## Volume per atom of Al4W (Cm) as a function of strain along [001] under uniaxial stress

We seek the strain along [001] under uniaxial stress at which Al4W (Cm) has a volume per atom of 15.863 Å³, to within 0.010 Å³. The volume per atom is calculated with r2SCAN using GPAW 26.7.0. Consider only -0.5, 0, +0.5 and +1 %, since runs at any other setting are not possible here.

At 0 %, the calculation yields 15.894 Å³. The value so far is too high. Since stretching a crystal usually gives it more volume, the next setting is -0.5 %. It gives 15.841 Å³. Result. Between -0.5 % and 0 % there is no further setting, and the target 15.863 Å³ lies between their results. Neither is within the tolerance. The best available choice is -0.5 %, which gives 15.841 Å³. Interpolating linearly, the target corresponds to about -0.29 %.